**Selecting from crystals of four elements by formation energy**

The task is to find, among 12 crystals of four elements, one whose formation energy is -0.6346 eV/atom within 0.0700 eV/atom. Calculations use PBEsol in Quantum ESPRESSO, one crystal at a time.

Each candidate's mean atomic mass is known beforehand, as listed below.

| candidate | mean atomic mass (u) |
|---|---|
| ZnBeHgTe3 (Cm) | 109.63 |
| YScAl2As4 (R-3m) | 60.94 |
| In4SbAsN2 (Pmm2) | 85.50 |
| Sc2AlInN4 (P2/m) | 35.97 |
| CoAgPdSn (Pm) | 97.98 |
| SrIrPb2O6 (Fm-3m) | 79.02 |
| Si2Ge3PbN8 (C2) | 42.38 |
| Ni6PtIrSi8 (Pm) | 60.26 |
| TiAlWSn3 (Cc) | 102.47 |
| ScCuW2O8 (P2) | 50.35 |
| HfTiVN3 (P-3m1) | 53.22 |
| AlInSbP (Cm) | 73.63 |

Earlier results show a pattern for crystals of four elements. Those with a higher mean atomic mass mostly also have a higher formation energy, which guides the next pick.

For In4SbAsN2, the first candidate, the result is 0.1705 eV/atom. Above the target. A lower mean atomic mass is tried with Ni6PtIrSi8 (60.26 u), which gives -0.6129 eV/atom. This is the crystal that was sought, and the search ends.